# Searching crystals that contain niobium for a wanted elastic constant C11

Here it is shown how one of 10 crystals that contain niobium can be found with an elastic constant C11 within 2 GPa of 122 GPa. Each calculation is made with PBE+D3(BJ) in VASP and covers a single candidate.

For each candidate, the formation energy has been calculated before. The values are as follows.

| candidate | structure | formation energy (eV/atom) |
|---|---|---|
| Nb2SeS3 | P3m1 | -1.09 |
| NbWTeSe3 | P3m1 | -0.56 |
| NbSeS | R3m | -1.01 |
| NbS2 | CdI2 type | -1.14 |
| NbSeS | P6_3mc | -1.01 |
| TaNbW2Se8 | P-6m2 | -0.68 |
| NbTeSe | P-3m1 | -0.63 |
| Nb2TeS3 | P3m1 | -0.97 |
| NbS2 | P6_3/mmc | -1.17 |
| NbSbN2Cl2 | R3m | -0.65 |

Earlier results for crystals that contain niobium show that those with a higher formation energy mostly have a lower elastic constant C11. This is used to guide the choice of the next candidate. First, NbS2 (CdI2 type) is calculated, and a value of 177 GPa is found. The result lies above the target. For this reason TaNbW2Se8 is taken next, as its formation energy is higher (-0.68 eV/atom). A value of 174 GPa is obtained. This result is too high, so a crystal with a higher formation energy is chosen next: NbWTeSe3, whose formation energy is -0.56 eV/atom. It gives 120 GPa. With this crystal the target is reached, so no further candidates need to be calculated.